## Biaxial strain in the (0001) plane as a handle on the strain normal to the plane of InAg2Sn (P3m1)

The task is to find the biaxial strain in the (0001) plane that brings the strain normal to the plane of InAg2Sn (P3m1) to -1.61 %, within 0.20 %, using PET-MAD-S 1.6 in UPET. Before guessing, remember that the setting can only be -1.6, -0.8, +0.8 and +1.6 %, because those are the runs we are able to do.

The first run, at +0.8 %, gives -0.83 %.

So far the result is too high. We know that a crystal that is stretched in a plane usually gets thinner across it. That points us to +1.6 %, which comes out at -1.66 %.

Here the result is inside the tolerance, and the search is done after two runs.

To get exactly -1.61 %, interpolation between the runs suggests about +1.552 %.